We searched for the biaxial strain in its plane that brought the electron affinity of ZrSn2S6 (single layer) to 5.78 eV, within 0.01 eV, using PBE calculations performed with Quantum ESPRESSO 7.5. The grid of settings comprised -1, -0.5, 0, +0.5 and +1 % only.

At -1 %, the initial calculation yielded 5.69 eV. The starting run was made at the end of the available range, and its value was too low. Only settings on one side were left, and 0 % was tried next. It gave 5.74 eV. According to a linear estimate based on the last two runs, the target lay at about +0.80 %. The next run was therefore made at +1 %, giving 5.78 eV. The result met the target of 5.78 eV within the tolerance, so no further runs were made.